**Determination of the pressure required for a target lattice parameter a in Ge2TeSe (P4/mmm)**

Calculations at the PET-MAD-S 1.6 level with UPET 0.3.1 were used to find the pressure for which the lattice parameter a of Ge2TeSe (P4/mmm) equals 4.075 Å to within 0.002 Å. No runs are possible at settings other than 0, 0.5, 1, 1.5 and 2 GPa.

The first calculation, performed at 0 GPa, yielded 4.111 Å. The value obtained so far was too high. Since pressure usually shortens the lattice parameters, the search moved to 1 GPa, which gave 4.087 Å. From a straight line through the two most recent points, the target is expected at about 1.50 GPa. The run at 1.5 GPa, the nearest available setting, yielded 4.076 Å. The target of 4.075 Å is thus met within the tolerance, and the search was concluded after three runs.